Among 13 crystals that contain arsenic, a crystal with a shear modulus of 40 GPa, within 2 GPa, was sought. Candidates were calculated one after another using PET-OMat-S in UPET 0.3.1.

Values of mean nearest-neighbour distance for each candidate, taken from earlier calculations, were as follows.

| candidate | structure | mean nearest-neighbour distance (Å) |
|---|---|---|
| Zr4Co4Sb3As | P-43m | 2.6033 |
| BiAsSe4 | Cm | 2.6163 |
| Al2InB3Sb5As | P1 | 2.3359 |
| AlBSbAs | Cm | 2.2742 |
| CrFeBAs | Pmn2_1 | 2.1152 |
| In4As3P | P3m1 | 2.6420 |
| Al3GaIn4As4P4 | P1 | 2.4707 |
| Al2GaInAsP3 | Pmm2 | 2.4149 |
| Ga2InAsP2 | I-4m2 | 2.4523 |
| Cu3AsSe3S | R3m | 2.3362 |
| Sn6SbAs3 | R-3m | 2.9577 |
| Al5As2P3 | Cm | 2.4014 |
| MgSiSbAs | P-4 | 2.5359 |

Earlier results for crystals that contain arsenic showed that those with a larger mean nearest-neighbour distance mostly had a lower shear modulus. This guided the choice of candidates.

1. For the first candidate, Al3GaIn4As4P4, the calculated shear modulus was 35 GPa.
2. The result was below the target, so the next candidate had a smaller mean nearest-neighbour distance. This was Al2GaInAsP3 (2.4149 Å), which gave 40 GPa.

This crystal met the tolerance, and the search ended with it. In total, two runs were made.